**Product of resistivity and mean free path of Be (hcp) and the pressure required for a given value**

Which pressure gives Be (hcp) a product of resistivity and mean free path of 18.50 ×10⁻¹⁶ Ω m², to a tolerance of 0.03 ×10⁻¹⁶ Ω m²? Runs with PBE+D3 in VASP settle the question. The settings open to calculation are restricted to 0, 2.5, 5 and 10 GPa.

A first run at 10 GPa gives 18.19 ×10⁻¹⁶ Ω m². The search began at the end of the range. That first value was too low. So the remaining settings all lie on one side. Next comes 2.5 GPa, which gives 18.66 ×10⁻¹⁶ Ω m².

The straight line through the two most recent results meets the target at about 5.1 GPa. The nearest possible setting is 5 GPa, and it gives 18.49 ×10⁻¹⁶ Ω m². The result meets the target within the tolerance, and the search stops here, after three runs.

Table of runs, in order of execution:

| pressure (GPa) | resistivity × mean free path (×10⁻¹⁶ Ω m²) |
|---|---|
| 10 | 18.19 |
| 2.5 | 18.66 |
| 5 | 18.49 |